Which of 9 crystals that contain aluminium has a band gap on the k-point mesh of 1.80 eV, within 0.10 eV, is examined here with PBE+U in VASP, the band gap on the k-point mesh being calculated for one candidate at a time. Zero stands for any gap under 0.1 eV. The table below lists the known mean atomic mass of each candidate.

```
candidate,structure,mean atomic mass (u)
MnAl2BiO6,R3,41.39
AlCo3F12,Im-3m,26.98
Al4NiO7,Cmcm,23.22
CrAl2F9,P-3m1,23.08
MnAlGaO4,Imma,30.81
MnAl2Fe2O7,Cc,27.72
LiVAlO4,Imma,21.27
GdHf2Al2,P4_2/mnm,113.64
EuZnAl,Pnma,81.44
```

The choice of candidates was guided by earlier results for crystals that contain aluminium, according to which those with a higher mean atomic mass mostly show a smaller band gap on the k-point mesh. The search is begun with GdHf2Al2, giving 0.00 eV. The value is too low, and EuZnAl, having a lower mean atomic mass of 81.44 u, is therefore examined. It gives 0.00 eV. This result is too low, so a crystal with a lower mean atomic mass is taken next: MnAl2BiO6, with a mean atomic mass of 41.39 u. It gives 0.00 eV. The result lies below the target. Accordingly, LiVAlO4, whose mean atomic mass of 21.27 u is lower, is calculated next and gives 1.87 eV. The target of 1.80 eV is reached within the tolerance, and the search was completed after four runs with this crystal.